We searched among 15 crystals of three elements for one with a band gap of 1.8 eV, within 0.2 eV, calculating the band gap with HSE06 in VASP 6.6.1 for one candidate at a time. All calculations were performed on structures that had previously been relaxed with PBEsol. The known values of the mean atomic mass for the candidates are collected in the following table.

| candidate | mean atomic mass (u) |
|---|---|
| B2SbAs (P-4m2) | 54.6 |
| Mg3ZnSe4 (P3m1) | 56.8 |
| BaSr3S4 (Pm-3m) | 66.1 |
| AlIn3N4 (P3m1) | 53.4 |
| HfTiN2 (P-6m2) | 63.6 |
| TaBiTe4 (Pmn2_1) | 150.1 |
| Cr2SbTe (P-6m2) | 88.3 |
| SrZrO3 (P4/mbm) | 45.4 |
| Ga3P2N (P3m1) | 47.5 |
| MoSeO (P2_13) | 63.6 |
| Na2MnF4 (I4/mmm) | 25.3 |
| SiGeSn2 (P3m1) | 84.5 |
| Hf2VN3 (P2_1/m) | 75.0 |
| Na3AuO (Pm-3m) | 56.4 |
| AlGa5P6 (P3m1) | 46.8 |

Earlier results for crystals of three elements link a higher mean atomic mass to a smaller band gap in most cases, and this tendency served as a guide in choosing among them.

The initial calculation, for Cr2SbTe, gives 0.0 eV. This is below the target, so we turned to a crystal with a lower mean atomic mass, namely Na3AuO (56.4 u), which gives 1.8 eV. Its value matches the target of 1.8 eV within the tolerance, so this is the crystal that was sought.